The question addressed here is what biaxial strain in the (001) plane gives Sc8Al2GaInN12 (P-1) a maximum zone-centre phonon frequency without LO shift of 741.7 cm⁻¹, within 3.0 cm⁻¹. It is answered by a sequence of r2SCAN calculations in the unnamed plane-wave code. Calculations are available only at the following settings: -4.5, -3, -1.5 and 0 %.

At −4.5 %, the initial calculation yields 783.9 cm⁻¹. At the extreme setting used first, the value was too high. This leaves only the settings on one side to be tried. The run at −3 % gives 762.5 cm⁻¹.

A linear estimate based on the last two results places the target near −1.5 %. The closest setting that can be used is −1.5 %, and it yields 741.1 cm⁻¹. This lies within the tolerance around the target of 741.7 cm⁻¹, and the search ends after three runs.

For reference, all runs are summarised below in chronological order.

```
strain (%),"max. phonon at Γ, no LO shift (cm⁻¹)"
-4.5,783.9
-3,762.5
-1.5,741.1
```